Determination of the strain along [111] under uniaxial stress yielding a specified density for KTaO3 (cubic perovskite)

The question is at which strain along [111] under uniaxial stress the density of KTaO3 (cubic perovskite) comes to 7.05 g/cm³, within 0.01 g/cm³. It was answered by calculations with r2SCAN using the unnamed plane-wave code. No settings other than -4.5, -3, -1.5 and 0 % can be used in the calculations.

At 0 %, the first calculation yielded 7.01 g/cm³. The result up to this point was too low. This, together with the fact that stretching a crystal usually lowers its density, led to −3 % being calculated next, and 7.10 g/cm³ was obtained.

By a linear estimate, the target is reached at about −1.3 %. The run at the nearest setting, −1.5 %, yielded 7.05 g/cm³. The target of 7.05 g/cm³ was thus met within the tolerance, and no further runs were made.